For YCuSeO (P4/nmm), which share of Se replaced by S gives a band gap of 1.81 eV, within 0.01 eV? We answer this with calculations in the unnamed code, using r2SCAN. Runs are possible at 0, 25, 50, 75 and 100 % and at no other settings.

At 0 %, the starting point, the result is 1.77 eV. With the first run already at an end of the range and its value too low, there was just one direction left to go. Moving that way to 25 % gave 1.81 eV. The result falls within the tolerance, so no further runs are needed. In all, two runs were made.